The aim is to locate the biaxial strain in the (10-10) plane for which the Fermi velocity of Ru (hcp) comes to 6.77 ×10⁵ m/s within 0.01 ×10⁵ m/s, using revPBE in FLEUR MaX-R8.1. Before these calculations, all structures had been relaxed with PBE. Runs are only possible at -2.4, -1.6, -0.8 and 0 %, so the answer has to come from one of those settings.

The search begins at 0 %, which gives 6.68 ×10⁵ m/s. The first run used the setting at the very end of the range, and its result was too low, so the search continued with the settings on the only side left, beginning with -0.8 %. It gave 6.77 ×10⁵ m/s. That falls within the tolerance, so no further runs are needed.